Search over strain along [111] under uniaxial stress for the target band gap of BP (zinc blende)

Runs with PBEsol in VASP determine at which strain along [111] under uniaxial stress the band gap of BP (zinc blende) equals 0.93 eV, within 0.02 eV. The available runs cover -3, -2, -1 and 0 % and no other settings.

We start at 0 % and obtain 1.11 eV. The first run uses a setting at the end of the available range and gives a value that is too high. Only settings on one side remain, so the next run uses -1 %, which gives 1.03 eV. A straight line through the last two runs reaches the target at about -2.2 %. The nearest available setting is -2 %, which gives 0.92 eV. This lies within the tolerance of the target, so the search ends here.